Using VASP at the PBE+D3(BJ) level, we searched for the strain along [11-20] under uniaxial stress giving Ti3Te4Se2 (P3m1) a mean nearest-neighbour distance of 2.646 Å, within 0.001 Å. Calculations can only be run at the following settings: 0, +1.5, +3 and +4.5 %.

The first run, at 0 %, gives 2.655 Å. Starting from an extreme setting gave a value above the target. That leaves only the settings on one side, and +3 % comes next, at 2.649 Å. The last two points, joined by a straight line, meet the target at about +4.5 %. We used +4.5 %, the nearest setting, which gives 2.646 Å. That falls within the tolerance, which ends the search after three runs.